We calculate the change in volume per atom of 13 indium-doped crystals one after the other with r2SCAN+D3(BJ)-ATM in the unnamed plane-wave code, until a value lies within 0.1 % of 0.7 %. The table below lists the distance to the site's neighbours of every candidate, taken from earlier calculations.

```
candidate    crystal structure                                                             defect  mean distance to neighbours (Å)
SiC                zinc blende                                         In-doped, cell of 54 atoms                            2.118
Cd6TeSe5                  P3m1                                         In-doped, cell of 36 atoms                            2.717
PdPtSi2                 P2_1/m  In-doped, −3% biaxial strain in the (010) plane, cell of 32 atoms                            2.706
ZnCu2SiSe4                 I-4                                         In-doped, cell of 32 atoms                            2.694
MgSiO3                    Cmcm                                         In-doped, cell of 60 atoms                            2.074
Ag2HgSiS4                I-42m                                         In-doped, cell of 32 atoms                            2.614
CuAgHgSiSe4                I-4                                         In-doped, cell of 32 atoms                            2.739
MgCu2SiS4               Pmn2_1                                         In-doped, cell of 32 atoms                            2.435
La2MgGeO6                  R-3                                         In-doped, cell of 40 atoms                            2.092
ZnCu2GeTe4                 I-4                                         In-doped, cell of 40 atoms                            2.779
ZnGeO3                    Pnma                                         In-doped, cell of 40 atoms                            2.101
Zn2Si2As3P                  C2                                         In-doped, cell of 48 atoms                            2.552
ScVO4                   I4_1/a                                         In-doped, cell of 24 atoms                            2.072
```

Earlier results for indium-doped crystals show that those with a larger distance to the site's neighbours mostly have a smaller change in volume per atom. This guides the choice of candidates. The search begins with In-doped ScVO4, which gives 5.5 %. To bring the value down, In-doped ZnCu2GeTe4 is chosen for its larger distance to the site's neighbours of 2.779 Å. It yields 0.7 %. This crystal meets the target of 0.7 %, and the search stops here.